Searching crystals of space group P-43m for a crystal with the volume per atom I need

Out of 12 crystals of space group P-43m, which one has a volume per atom of 22.48 Å³ within 0.80 Å³? Candidates are calculated one at a time with PET-OMat-S in UPET to answer this.

The mean atomic mass is already known for every candidate and is listed below.

```
candidate	mean atomic mass (u)
Mg4GeBr4	54.4
Mg3Zn3P4	39.3
Al4SbP3	40.3
Mg3ZnTe4	81.1
RbK3Na4Te4	67.1
Mg3CdTe4	87.0
Al4Sb3P	63.0
Mo3SiC4	45.5
Mg3HgTe4	98.0
Au4BrN	147.0
Ba4GeBr4	104.6
Hg4Se3S	133.9
```

Since earlier results for crystals of space group P-43m show that a higher mean atomic mass mostly comes with a larger volume per atom, that relation is used to decide which candidate to try.

For the first candidate, Mg3Zn3P4, the calculated volume per atom is 20.03 Å³.

As the result lies below the target, the search continues with Mg4GeBr4, where the mean atomic mass is higher at 54.4 u, and obtains 30.35 Å³.

Being too high, this calls for a candidate with a mean atomic mass that is lower. Al4SbP3, at 40.3 u, gives 22.96 Å³.

This is the one we were after, which ends the search after three runs.